# Searching crystals that contain lanthanum for a target mean nearest-neighbour distance

The target is a mean nearest-neighbour distance of 2.88 Å, within 0.04 Å, and the candidates are 12 crystals that contain lanthanum. Calculations with PBE in SIESTA 5.4.2 are run for one candidate after another. The search is guided by the mean atomic mass, which is known for each candidate and listed here.

```
candidate     structure  mean atomic mass (u)
La2Ga3Ir2Sb3         Cm                123.67
La2ScGaO6         Fm-3m                 48.85
LaCl3            P6_3/m                 61.31
CaLa2TiO6           R-3                 46.18
La4ScIn3O12         P-1                 56.85
LaAl2BiO6           R32                 49.78
La2O3            P6/mmm                 65.16
LiLaW2O8            I-4                 53.46
LaYCl6              P-6                 55.06
La2MgTiO6           R-3                 44.60
LaScAl2O6           R32                 33.38
NaLaZr2O6         I-42m                 44.03
```

For crystals that contain lanthanum, earlier results indicate that the mean nearest-neighbour distance is mostly larger where the mean atomic mass is higher. The search uses this to decide which candidate to try.

The first crystal to be calculated is LaCl3, and the result is 2.98 Å. Because the value is too high, the search turns to LaYCl6, which has a lower mean atomic mass (55.06 u). The calculation gives 2.89 Å. The search is complete after two runs, because this crystal matches the target within the tolerance.